# Finding a crystal with a wanted longitudinal speed of sound among crystals of three elements

Sought: a crystal among 15 crystals of three elements with a longitudinal speed of sound of 4.95 km/s, to within 0.10 km/s. Calculations use PBEsol in GPAW 26.7.0, one candidate after another. From earlier calculations, the mean nearest-neighbour distance of every candidate is already known.

| candidate | structure | mean nearest-neighbour distance (Å) |
|---|---|---|
| Ga2GeS | I-42d | 2.428 |
| YAlO3 | cubic perovskite | 1.994 |
| LuPdSb | half-Heusler | 2.785 |
| TaAlRu2 | Heusler | 2.654 |
| SrPbO3 | cubic perovskite | 2.286 |
| Sr3PbF8 | Pm-3m | 2.504 |
| ZrSnO3 | cubic perovskite | 2.231 |
| BaNbO3 | cubic perovskite | 2.206 |
| KTaO3 | cubic perovskite | 2.161 |
| Sr3ZnO4 | Pm-3m | 2.489 |
| MgSnAs2 | I-42d | 2.614 |
| Ag2SnTe3 | Cmc2_1 | 2.735 |
| Sr3BiP | Pm-3m | 3.087 |
| AlCuTe2 | I-42d | 2.573 |
| Na3AsS4 | I-43m | 2.443 |

Earlier results for crystals of three elements show that those with a larger mean nearest-neighbour distance mostly have a lower longitudinal speed of sound, and this guides the choice.

The first candidate is SrPbO3, and its longitudinal speed of sound comes out as 5.26 km/s.

Too high, so the search moves to a larger mean nearest-neighbour distance. Na3AsS4, at 2.443 Å, gives 3.63 km/s.

That is too low, so a crystal with a smaller mean nearest-neighbour distance comes next: Ga2GeS, with 2.428 Å. It gives 4.89 km/s.

Its result matches the target of 4.95 km/s within the tolerance, and the search stops after three runs.